The question addressed here is which biaxial strain in the (0001) plane gives CoCu5Sn6 (R-3) a density of 8.01 g/cm³, to within 0.02 g/cm³. Runs are carried out with SevenNet-l3i5 in SevenNet 0.13.0. The set of permitted settings is limited to -3, -1.5, 0, +1.5 and +3 %, and any run must use one of these.

A first calculation at +3 % returns 7.75 g/cm³. It is known that stretching a crystal usually lowers its density. With the present value too low, the search therefore moves to +1.5 %, which returns 7.88 g/cm³.

The last two points, joined by a straight line, meet the target at around 0.0 %. Taking the nearest available setting, 0 %, the result is 8.01 g/cm³. The target is reached to within tolerance, and the search ends.